At which share of Te replaced by I does the lattice parameter c of PdTe2 (CdI2 type) reach 5.184 Å, within 0.008 Å? To answer this I ran calculations with HSE06 in the unnamed plane-wave code. The calculations can only be carried out at 0, 5.56, 8.33 and 16.67 %, so the answer is limited to these settings.

The calculation at 0 %, the first of the series, gave 5.165 Å. 8.33 % was tried next, because the first run, made at the end of the range of settings, gave a value that was too low and left candidates on one side only. It gave 5.280 Å.

With the target between the values at 0 % and 8.33 %, I chose 5.56 % in between. It gave 5.188 Å. As this is within the tolerance, no further runs were needed. The search took three runs in total.